Among 9 crystals of four elements, the search looks for a formation energy of -1.259 eV/atom, allowing 0.080 eV/atom. Each candidate is calculated separately with PBE in VASP.

Previous calculations provide the following mean nearest-neighbour distance for the candidates.

```
candidate           mean nearest-neighbour distance (Å)
Zr3HfTi2N6 (Amm2)                                 2.190
La2Al3BiO9 (Cmmm)                                 2.058
Lu2YAl3O9 (Cmmm)                                  1.983
Sc3AlIn2N6 (P3m1)                                 2.072
Ti2Mo2CN3 (Pmm2)                                  2.117
YSc2GaN4 (I4/mmm)                                 2.197
Li4AlGa3O8 (P-3m1)                                1.831
Sr2RuSnO6 (P4/mmm)                                2.171
Sc2AlInN4 (Cmmm)                                  2.184
```

Earlier results for crystals of four elements show that those with a larger mean nearest-neighbour distance mostly have a higher formation energy. This guides the choice of candidates.

The search starts with Li4AlGa3O8, which gives -1.972 eV/atom. Too low. A crystal with a larger mean nearest-neighbour distance is chosen, Lu2YAl3O9 (1.983 Å), and gives -3.161 eV/atom. Contrary to the rule of thumb, Lu2YAl3O9 lies further from the target. Factors other than the mean nearest-neighbour distance play a part. The search goes on. Since the value is below the target, the search moves to a larger mean nearest-neighbour distance. YSc2GaN4, at 2.197 Å, yields -1.282 eV/atom. This crystal is the one sought, and the search stops after three runs.